Selection of a crystal by Young's modulus from crystals that contain lanthanum

Which of 14 crystals that contain lanthanum has a Young's modulus of 91 GPa, within 5 GPa? The Young's modulus is calculated with CHGNet 0.3.0 in the chgnet package, one candidate at a time.

Known values of the mean nearest-neighbour distance, from previous calculations, for all candidates:

| candidate | mean nearest-neighbour distance (Å) |
|---|---|
| LaScFeBiO6 (R3) | 2.1107 |
| La2CdNiO6 (R-3) | 2.0337 |
| K2La2V3O10 (I4/mmm) | 2.0675 |
| La2TiBiO6 (R3) | 2.1373 |
| La2O3 (P-3m1) | 2.4397 |
| La2CoO4 (I4/mmm) | 2.2323 |
| La2AlRuO6 (P4/mmm) | 2.0722 |
| LaPb3 (Cu3Au type) | 3.5224 |
| La2TiFeO6 (P4/mmm) | 2.1269 |
| LaLu2FeO6 (Amm2) | 2.1394 |
| La3Al2FeO9 (P4/mmm) | 2.0652 |
| LaZn (CsCl type) | 3.2538 |
| La2TiNiO6 (P4/mmm) | 2.0905 |
| LaPrV2O6 (P4/mmm) | 2.1354 |

Earlier results for crystals that contain lanthanum show that those with a larger mean nearest-neighbour distance mostly have a lower Young's modulus. This guides the choice of candidates.

First, La3Al2FeO9 is calculated. Result: 225 GPa.

This is too high, so the next candidate has a larger mean nearest-neighbour distance: LaZn, with 3.2538 Å. It gives 22 GPa.

The value is too low. The candidate La2O3 has a smaller mean nearest-neighbour distance, 2.4397 Å, and its result is 50 GPa.

The result falls short of the target. Next comes LaScFeBiO6, whose mean nearest-neighbour distance is smaller at 2.1107 Å. Result: 118 GPa.

A straight line through the two latest results gives a mean nearest-neighbour distance of about 2.2413 Å. La2CoO4 comes nearest with 2.2323 Å, and its result is 95 GPa.

This matches 91 GPa within the tolerance. The search ends here.